Screening crystals of space group C2/m for a given density

Calculations with r2SCAN+rVV10 in VASP 6.6.1 search 12 crystals of space group C2/m for a density of 5.19 g/cm³, within 0.20 g/cm³. One candidate is calculated at a time.

For all candidates, the mean atomic mass is known in advance. The values are as follows.

\begin{tabular}{lr}
\hline
candidate & mean atomic mass (u) \\
\hline
Co2NiS4 & 44 \\
InSe & 97 \\
Co3PdPt2O6 & 64 \\
Ge2OF2 & 40 \\
ZrHfSn2Se4S4 & 79 \\
HfSeS & 97 \\
GaSe & 74 \\
MnPS3 & 36 \\
Pb2OF2 & 94 \\
InBN2 & 38 \\
PdAs6H12O4 & 27 \\
Sn2OF2 & 58 \\
\hline
\end{tabular}

For crystals of space group C2/m, earlier results link a higher mean atomic mass with a higher density in most cases. The choice of the next candidate followed this rule. The first candidate is Ge2OF2. Its density is 4.28 g/cm³. The value is too low. The search moves to a higher mean atomic mass. Co2NiS4, with 44 u, gives 5.22 g/cm³. This is the crystal that was looked for. No further crystals were checked.